The biaxial strain in the (10-10) plane is sought at which LiCoO2 (R-3m) has an isotopically pure lattice thermal conductivity at 300 K of 37.73 W/(m K) within 0.30 W/(m K). Each run is a PET-OMAD-S+D3(BJ) calculation in UPET. The accessible settings are limited to -3, -2, -1 and 0 %.

First run: 0 %, with 35.02 W/(m K). The first run used an extreme setting and gave a value that is too low, which leaves settings on one side only. The next is -1 %, giving 37.55 W/(m K). This meets the target within the tolerance, and no further runs are needed.